Which of 13 films that contain nitrogen has a surface energy of 2.313 J/m², within 0.070 J/m²? We calculate the surface energy for one candidate at a time, with SevenNet-l3i5+D3(BJ) in SevenNet.

Here is the mean nearest-neighbour distance of each candidate, as known from earlier calculations.

\begin{tabular}{lrrr}
\hline
candidate & crystal structure & film & mean nearest-neighbour distance (Å) \\
\hline
Sr2NF(11-20) & R-3m & 7.6 Å & 2.4326 \\
GdY2N3(11-20) & P-3m1 & 5.2 Å & 2.3483 \\
Ga3AlN4(010) & Cm & 6.4 Å & 1.8696 \\
ScGaIn2N4(11-20) & R-3m & 6.4 Å & 2.0552 \\
Al5GaN6(10-10) & P31m & 4.7 Å & 1.8384 \\
YSc2In2N5(100) & C2/m & 14.0 Å & 2.2113 \\
YSc2In3N6(100) & C2/m & 13.9 Å & 2.2736 \\
Ge3N4(0001) & P6\_3/m & 7.7 Å & 1.8057 \\
YAl2N3(100) & P2\_1/m & 11.1 Å & 1.9540 \\
Si3N4(0001) & P6\_3/m & 7.3 Å & 1.6768 \\
AlGa2N3(11-20) & P3m1 & 9.5 Å & 1.8841 \\
ZnGeN2(010) & Pna2\_1 & 6.4 Å & 1.8532 \\
WN2(11-20) & P-6m2 & 7.2 Å & 1.5889 \\
\hline
\end{tabular}

Earlier results for films that contain nitrogen show that those with a larger mean nearest-neighbour distance mostly have a lower surface energy. We use this to guide the choice.

1. We start with Si3N4(0001). The result is 3.107 J/m².
2. Too high. ScGaIn2N4(11-20) has a larger mean nearest-neighbour distance, 2.0552 Å. Its result is 1.644 J/m².
3. We draw a straight line through the last two points. It predicts the target near a mean nearest-neighbour distance of 1.8822 Å. The closest remaining candidate is AlGa2N3(11-20) (1.8841 Å). Its result is 2.280 J/m².

This crystal fits the target of 2.313 J/m². We end the search here.